The aim is to find the biaxial strain in the (001) plane at which AgAuPt2 (P2/m) has an in-plane stress of -4.1 GPa (within 0.4 GPa), using EAM calculations carried out with LAMMPS. Only the settings -1.5, -0.75, +0.75 and +1.5 % were accessible in the calculations.

A value of -2.1 GPa is obtained in the first run, at -0.75 %. It is known that more stretching needs more tensile stress. With the current value too high, -1.5 % is chosen next and yields -4.3 GPa. The result meets the target of -4.1 GPa within the tolerance, which ends the search. An interpolation between the runs places the exact value of -4.1 GPa at roughly -1.432 %.